# Finding the biaxial strain in the (001) plane that gives Ba2TiPbO6 (Amm2) a chosen minimum direct gap

The minimum direct gap of Ba2TiPbO6 (Amm2) is to be brought to 1.335 eV, within 0.020 eV, by a suitable choice of biaxial strain in the (001) plane. The calculations use r2SCAN in GPAW. Only the settings -0.75, 0, +0.75 and +1.5 % are available for runs.

The first run, at +0.75 %, gives 1.456 eV.
With the result too high and only one point so far, a second run at +1.5 % is needed. It yields 1.333 eV.
This is close enough to the target to fall within the tolerance, and the search finishes with two runs.
Between the runs, the value would equal 1.335 eV at roughly +1.488 %.